We search for the share of O replaced by F that brings the distance to the site's neighbours of TiRu2WO8 (Cmm2) to 2.1867 Å, within 0.0040 Å, using PBE calculations in the unnamed code. The available settings are limited to 0, 3.12, 6.25 and 12.5 %.

We start at 3.12 % and obtain 2.1748 Å. This lies below the target. To find the direction, a second run is made at 0 %, which gives 1.9667 Å. That step led away from the target. Reversing to 6.25 % gives 2.1848 Å. The result is within tolerance, which ends the search after three runs.

The runs, listed in the order in which they were made:

```
share replaced (%),mean distance to neighbours (Å)
3.12,2.1748
0,1.9667
6.25,2.1848
```